We seek a crystal with a density of states near the Fermi level of 0.49 states/eV per atom, within 0.02 states/eV per atom, among 12 crystals that contain niobium. Each candidate is calculated in turn with PBEsol, using VASP 6.6.1. The mean nearest-neighbour distance of every candidate is known from earlier calculations. The following table collects these values.

```
candidate,mean nearest-neighbour distance (Å)
NbVSe5 (Cm),2.350
TaNb2CN2 (I4mm),2.161
KLaHfNbO6 (F-43m),2.173
NbPb2SbO6 (Pmm2),2.039
Nb2Cd3Sb4 (P-43m),2.721
TaNbW2Mo2 (Amm2),2.716
TaNbMo2P4 (Pmm2),2.470
HfNbW2N4 (P3m1),2.152
NbCrSi (P-62m),2.458
MgNbPBr (Pmm2),2.435
Ta2Nb (P-3m1),2.822
Ta2NbCN2 (P3m1),2.211
```

Earlier work on crystals that contain niobium links the mean nearest-neighbour distance to the density of states near the Fermi level. Where the mean nearest-neighbour distance is larger, the density of states near the Fermi level is mostly higher as well. This guides the selection.

For the first candidate, TaNbMo2P4, the density of states near the Fermi level is 0.36 states/eV per atom. The result is below the target. Moving to a larger mean nearest-neighbour distance leads to Nb2Cd3Sb4, whose mean nearest-neighbour distance is 2.721 Å. The calculation gives 0.76 states/eV per atom. The target lies below this value. The next crystal should have a smaller mean nearest-neighbour distance, and TaNbW2Mo2, at 2.716 Å, is chosen. Its result is 0.48 states/eV per atom. It meets the target of 0.49 states/eV per atom within the tolerance. The search ends after three runs.